### Finding the strain along [100] under uniaxial stress that gives ScInN2 (Pna2_1) the minimum direct gap we want

This example shows how to search for the strain along [100] under uniaxial stress that brings the minimum direct gap of ScInN2 (Pna2_1) to 2.256 eV, within 0.007 eV. Each run is a PBEsol calculation in Quantum ESPRESSO. Only the following settings are available for the runs: -2.4, -1.2, 0, +1.2 and +2.4 %.

A first run at +1.2 % returns 2.155 eV. We are below the target, and we cannot tell from one result which way to go. A run at +2.4 % gives 2.112 eV. Fitting a straight line to the last two runs puts the target at about -1.6 %. Running at the nearest available setting, -1.2 %, we obtain 2.227 eV. Using a linear estimate based on the last two runs, the target should lie at about -2.1 %. We try -2.4 %, the nearest available setting, which gives 2.256 eV. The result is close enough to the target value of 2.256 eV, so no further runs are needed.